This search looks for the pressure that brings the density of CaLiAlAg (F-43m) to 4.025 g/cm³ within 0.030 g/cm³. All runs use PBE in SIESTA 5.4.2. At present, the calculations can be carried out at 0, 2.5, 5, 7.5 and 10 GPa only.

The first run, at 0 GPa, gives 3.730 g/cm³. At present the value is too low. Physics tells us that pressure raises the density, so 2.5 GPa comes next. Its result is 3.927 g/cm³.

Not far enough yet. Continuing in the same direction to 7.5 GPa gives 4.255 g/cm³. The linear estimate through the last two points is about 4.0 GPa. At 5 GPa, the nearest setting available, the result is 4.101 g/cm³. Neither 2.5 GPa nor 5 GPa is close enough, although these neighbouring settings give results on either side of 4.025 g/cm³. Of the two, 5 GPa is closer, at 4.101 g/cm³. A linear estimate between them reaches the target at roughly 3.9 GPa.